# Search among films with (11-20) faces for a crystal with the wanted electron affinity

This search looks for a crystal with an electron affinity of 3.51 eV, within 0.05 eV, among 14 films with (11-20) faces. Each candidate in turn gets a PW91 calculation in SIESTA 5.4.2. A relaxation with PBEsol precedes these calculations and supplies the crystal structures. Earlier calculations provide the following values of the band gap for the candidates.

| candidate | crystal structure | film | band gap (eV) |
|---|---|---|---|
| PtTeSe(11-20) | P3m1 | 3.9 Å | 0.2 |
| Cd5SeS4(11-20) | R3m | 4.2 Å | 2.3 |
| Si(11-20) | P6_3/mmc | 7.7 Å, H-capped | 1.7 |
| VGaC2(11-20) | P6_3mc | 5.0 Å | 0.3 |
| In2SbP(11-20) | P3m1 | 6.6 Å | 0.7 |
| Ga2AsN(11-20) | P3m1 | 5.4 Å | 0.6 |
| Pb5Te2Se2S(11-20) | R3m | 8.8 Å | 1.1 |
| Cd4HgTe5(11-20) | R3m | 6.9 Å | 1.6 |
| AlInSe3(11-20) | R3c | 6.6 Å | 0.7 |
| MgZnCd2S4(11-20) | P3m1 | 8.0 Å | 2.5 |
| Sc2O3(11-20) | R3m | 6.8 Å | 3.2 |
| Hf2NiPtSn2(11-20) | R3m | 4.4 Å | 0.3 |
| MgSe(11-20) | wurtzite | 8.4 Å | 3.1 |
| AlInP2(11-20) | R3m | 4.0 Å | 2.1 |

For films with (11-20) faces, earlier results indicate that the band gap and the electron affinity mostly move in opposite directions. The search therefore picks candidates by their band gap.

We start with In2SbP(11-20), which gives 4.24 eV. The result lies above the target. We move to a larger band gap and take Cd4HgTe5(11-20) (1.6 eV), which yields 3.52 eV. This crystal is the one the search looks for, so the search ends here.